Search for ScAlN2 (P4/mmm): at what biaxial strain in the (001) plane is the volume per atom equal to 10.3 Å³, within 0.1 Å³? Each run is a PET-MAD-S 1.6 calculation in UPET. Runs are available only at -2.4, -1.2, 0, +1.2 and +2.4 %.

Starting at 0 % gives 10.0 Å³. The value so far is too low. Since stretching a crystal usually gives it more volume, the next setting is +2.4 %. It gives 10.3 Å³. That is close enough to 10.3 Å³. Search done after two runs.